One candidate at a time, calculations with G0W0+BSE in VASP 6.6.1 determine the refractive index at 589 nm with excitons until one of 12 crystals that contain oxygen gives 2.33 within 0.03. The geometries rest on a prior relaxation with r2SCAN, a different method from the one used for the values. The following table gives the energy of the first bright exciton of each candidate from earlier calculations.

```
candidate,first bright exciton (eV)
GeO2 (P3_121),5.82
TiO2 (Fd-3m),4.73
CaMgC2O6 (R-3),6.91
SbNO (Cc),2.67
PNO (Cc),6.85
ZrAl2PbO6 (R32),3.89
LiTaO3 (R3c),5.17
MgV2O6 (C2/m),2.94
TiGeO4 (F-43m),5.26
Ta3NbO10 (P1),4.06
HfZnO3 (R-3),5.55
HfO2 (Pca2_1),5.88
```

Among crystals that contain oxygen, a higher energy of the first bright exciton mostly goes with a lower refractive index at 589 nm with excitons, according to earlier results. The search uses this to choose candidates.

Starting with CaMgC2O6, the search obtains 1.68. Since the value lies below the target, the search picks ZrAl2PbO6, whose energy of the first bright exciton of 3.89 eV is lower. It gives 2.31. This crystal meets the target of 2.33, so no further candidate follows.